How the biaxial strain in the (100) plane controls the mean nearest-neighbour distance of Nb3AsP2 (C2)

We want to know the biaxial strain in the (100) plane for which the mean nearest-neighbour distance of Nb3AsP2 (C2) comes to 2.5333 Å within 0.0009 Å. Calculations with PBEsol, carried out in the unnamed code, will tell us. Only 0, +0.8, +1.6 and +2.4 % are available as settings for the runs, and any answer must be chosen from among them.

The first calculation, at 0 %, yields 2.5246 Å. Our current result is too low, and we know that stretching a crystal usually moves its atoms apart. This tells us which side of the range to search, and the next run, with +1.6 %, gives 2.5392 Å.

If we draw a straight line through the two most recent results, it meets the target near +0.95 %. We therefore run at +0.8 %, the closest setting we can use, and get 2.5330 Å. This result is within the tolerance, which completes the search.